Tuning ZrHf2Al (Pmm2) to a target volume per atom by way of the biaxial strain in the (010) plane

Target: a volume per atom of 20.758 Å³ for ZrHf2Al (Pmm2), within 0.040 Å³, to be reached by adjusting the biaxial strain in the (010) plane. Runs use PET-MAD-S 1.6 in UPET. Possible settings: -1.6, -0.8, 0, +0.8 and +1.6 % only.

The first run, at +0.8 %, gives 21.204 Å³. Current result too high, and stretching a crystal usually gives it more volume, so the search moves to 0 %. Result: 20.990 Å³.

A linear estimate from the last two runs points to about −0.87 %. The closest available setting, −0.8 %, gives 20.763 Å³. Close enough to 20.758 Å³, and the search stops here.